Goal: among 12 crystals of two elements, find one whose minimum direct gap is 1.5 eV within 0.1 eV. Method: TASK calculations in GPAW, one candidate after another. The structures used here are not relaxed with the same method. They were relaxed earlier with r2SCAN+D3(BJ).

The table below lists the mean atomic mass of each candidate, which is already known.

| candidate | mean atomic mass (u) |
|---|---|
| SnSe2 (CdI2 type) | 92.2 |
| HgBr2 (P4_2/nmc) | 120.1 |
| SeI2 (rutile) | 110.9 |
| As2S3 (P2_1/c) | 49.2 |
| SnS2 (CdI2 type) | 60.9 |
| HfSe2 (CdI2 type) | 112.1 |
| InSe (R3m) | 96.9 |
| HgTe (P3_221) | 164.1 |
| HgS (P3_221) | 116.3 |
| BeSe (P-3m1) | 44.0 |
| GaSe (C2/m) | 74.3 |
| ZnTe (R-3m) | 96.5 |

The choice is guided by earlier results for crystals of two elements. In these, the crystals with a higher mean atomic mass mostly have a smaller minimum direct gap.

First, ZnTe is calculated. The result is a minimum direct gap of 1.9 eV.

Too high. Following the rule of thumb, we pick SeI2, with a higher mean atomic mass of 110.9 u. The result is 1.5 eV.

SeI2 meets the target with 1.5 eV. The search took two runs.